## The volume per atom as a criterion for choosing among crystals of space group P-43m that contain arsenic

Among 10 crystals of space group P-43m that contain arsenic, one with a volume per atom of 20.3 Å³, within 0.4 Å³, is wanted. Calculations with PET-OMAD-S in UPET 0.3.1 treat one candidate at a time. The candidates and their known mean atomic masses appear in the table.

| candidate | mean atomic mass (u) |
|---|---|
| B4Sb3As | 60.43 |
| InB3As4 | 55.87 |
| Li4Mg3ZnAs4 | 38.81 |
| Zn4Cu4AsP3 | 56.96 |
| GaB3As4 | 50.23 |
| Cu3AsS4 | 49.23 |
| In4As3P | 89.38 |
| Cu3AsSe4 | 72.68 |
| AlB3As4 | 44.89 |
| GaIn3As4 | 89.23 |

For crystals of space group P-43m that contain arsenic, previous results link the two properties. A higher mean atomic mass usually comes with a larger volume per atom. This guides the choice.

1. The first candidate is Zn4Cu4AsP3. Its volume per atom comes out as 15.0 Å³.
2. The value lies below the target. A higher mean atomic mass is called for, and Cu3AsSe4, at 72.68 u, gives 21.0 Å³.
3. The next candidate, B4Sb3As, has a lower mean atomic mass of 60.43 u, since the last result was too high. It gives 16.7 Å³.

The search ends without a match. On the results so far and the rule that guided the search, the wanted crystal should have a mean atomic mass between 60.43 u and 72.68 u. None of the untried candidates lies in that range. The closest result was that of Cu3AsSe4, at 21.0 Å³.